## Memo: biaxial strain in the (001) plane needed to reach a target volume per atom for GeO2 (rutile)

This memo reports a search for the biaxial strain in the (001) plane at which GeO2 (rutile) has a volume per atom of 9.34 Å³, to within 0.01 Å³. All runs use rigid-ion Morse in LAMMPS 22 Jul 2025. Only the following settings can be checked: -0.5, 0, +0.5 and +1 %.

Starting at +1 % yields 9.53 Å³. The value so far is too high. Since stretching a crystal usually gives it more volume, the next run moves to +0.5 %, which gives 9.47 Å³. On a linear estimate the target lies at about -0.58 %. Running at the nearest available setting, -0.5 %, yields 9.34 Å³. This lies within tolerance of the target of 9.34 Å³, and the search ends after three runs.